We search 12 crystals of space group Amm2 for one with a longitudinal speed of sound of 6.1 km/s, within 0.1 km/s. Each candidate is calculated separately with PBEsol in the unnamed plane-wave code.

Earlier calculations provide the following values of volume per atom for the candidates.

| candidate | volume per atom (Å³) |
|---|---|
| Ta2NbCN2 | 11.448 |
| WMoSiGe3 | 14.474 |
| WMoSi2Ge2 | 14.083 |
| Ti2Pd3WGe3 | 15.107 |
| Ti3Ag5 | 16.542 |
| Cs2PtI3Cl | 44.578 |
| Al3NiCuRu | 12.982 |
| VW2CN2 | 9.619 |
| ScNbPb2O6 | 13.707 |
| Cu2AgSn | 15.405 |
| MgZnCd2Te4 | 32.309 |
| GaIn3BiAs3 | 29.070 |

Earlier results for crystals of space group Amm2 show that a larger volume per atom mostly goes with a lower longitudinal speed of sound. This guides the choice.

We calculate GaIn3BiAs3 first and get 3.6 km/s. This is too low, so we pick a crystal with a smaller volume per atom: ScNbPb2O6, at 13.707 Å³. It gives 4.7 km/s. The value is below the target. We move to a smaller volume per atom and try VW2CN2 (9.619 Å³), which gives 7.4 km/s. A line through the last two points suggests a volume per atom of roughly 11.587 Å³. Among those left, Ta2NbCN2 is closest at 11.448 Å³ and gives 6.7 km/s. This is too high, so we pick a crystal with a larger volume per atom: Al3NiCuRu, at 12.982 Å³. It gives 6.1 km/s. This crystal fits, and the search is done after five runs.